Runs with LDA in Quantum ESPRESSO are used to find a crystal with an effective electron mass of 0.35 mₑ, within 0.02 mₑ. There are 14 crystals that contain cadmium to choose from, and they are calculated one at a time. The table shows the minimum direct gap for each candidate. These values were obtained in earlier calculations.

| candidate | structure | minimum direct gap (eV) |
|---|---|---|
| CdTiO3 | R-3 | 3.149 |
| ZrCdO3 | R-3 | 3.464 |
| Ga2CdS4 | I-4 | 2.136 |
| Mg4CdHgO6 | P2/m | 1.445 |
| CdSe | wurtzite | 0.420 |
| Na2CdSe2O6 | R-3m | 3.958 |
| Mg2CdHg2Se5 | I-4m2 | 0.311 |
| Mg2CdHg2Te5 | I-4m2 | 0.465 |
| Cd6SeS5 | P3m1 | 0.584 |
| ZnGa4CdO8 | F-43m | 2.232 |
| Al2CdS4 | I-4 | 2.862 |
| MgCd2Te2Se | P3m1 | 0.763 |
| In2CdS4 | I-4 | 1.308 |
| MgZn4CdS6 | R3m | 1.575 |

Within crystals that contain cadmium, the effective electron mass is mostly larger where the minimum direct gap is larger. This rule from earlier results directs the search. Candidate 1 is CdSe, with an effective electron mass of 0.04 mₑ. This is below the target. The next crystal is In2CdS4, whose minimum direct gap of 1.308 eV is larger. It gives 0.16 mₑ. A linear estimate gives about 2.714 eV for the minimum direct gap. Among the remaining crystals, Al2CdS4 at 2.862 eV is nearest. It gives 0.27 mₑ. This result is too low. A crystal with a larger minimum direct gap is therefore next. This is CdTiO3, with a minimum direct gap of 3.149 eV. It gives 2.09 mₑ. This search found no crystal that meets the target of 0.35 mₑ. After four runs, the expected minimum direct gap lies between 2.862 eV and 3.149 eV. None of the candidates not yet tried has a value there. The closest result came from Al2CdS4, at 0.27 mₑ.